The task is to find the shear strain between [100] and [001] that gives CdPb2As2 (Cmc2_1) a band gap of 0.32 eV, to within 0.01 eV. The runs use rev-vdW-DF2 in CP2K. All structures were taken after a relaxation with PBE. Calculations are available only at the following settings: 0, +1.5, +3 and +4.5 %.

At 0 %, the result is 0.40 eV. Starting at an extreme setting gave a value above the target. The remaining candidates therefore all lie on one side, and +1.5 % is tried next. The result is 0.39 eV. Continuing in the same direction, the run at +3 % yields 0.36 eV. A straight line through the last two runs reaches the target at about +5.0 %. The nearest available setting is +4.5 %, which gives 0.32 eV. That falls within the tolerance, which ends the search. It took four runs in total.